The thickness of a film with (110) faces is sought at which the electron affinity of Cs2PtBr6 (Fm-3m) comes to 5.04 eV, to within 0.02 eV. Runs use r2SCAN+D3(BJ)-ATM with the unnamed plane-wave code. The answer is limited to the computed settings, which are 3.8, 7.5, 11.3 and 15 Å.

Starting at 7.5 Å, the run gives 4.79 eV. The value lies below the target, and a probe at 3.8 Å follows to find the direction. It returns 4.43 eV.

Wrong direction: the next run is at 15 Å, on the other side, giving 5.11 eV. Runs at 7.5 Å and 15 Å bracket the target. A run at 11.3 Å gives 5.05 eV. The result lies within the tolerance, and the search stops here.